We searched 13 sheets that contain oxygen for one with an effective electron mass of 0.54 mₑ, to within 0.03 mₑ. Candidates were calculated one after the other with rVV10 in the unnamed code. Below, the candidates are listed together with their band gap from earlier calculations.

| candidate | form | band gap (eV) |
|---|---|---|
| Tl2O | 2 layers | 0.887 |
| PbSeO3 | 3 layers | 2.816 |
| MgGeSn2O4 | 2 layers | 1.463 |
| CaCl2O4 | single layer | 2.741 |
| NiIClO8 | 2 layers | 0.739 |
| CoMoTeO6 | 2 layers | 0.669 |
| Sn2O3 | 2 layers | 1.340 |
| MoO3 | single layer | 1.763 |
| PdPtTe4O10 | 2 layers | 0.469 |
| V2MoO8 | single layer | 1.246 |
| CrClO | single layer | 0.829 |
| ZnPbO2 | single layer | 1.552 |
| SnPb5O6 | 2 layers | 1.491 |

In earlier results for sheets that contain oxygen, the band gap and the effective electron mass mostly move in opposite directions, so that a larger band gap goes with a smaller effective electron mass. We use this to pick candidates.

For the first candidate, SnPb5O6, the calculation yields an effective electron mass of 0.46 mₑ.

The value lies below the target. A crystal with a smaller band gap is therefore next: MgGeSn2O4, whose band gap is 1.463 eV. It gives 0.47 mₑ.

Too low a value calls for a smaller band gap. The next candidate is Sn2O3, at 1.340 eV, and it gives 0.52 mₑ.

With this result, the crystal is identified after three runs.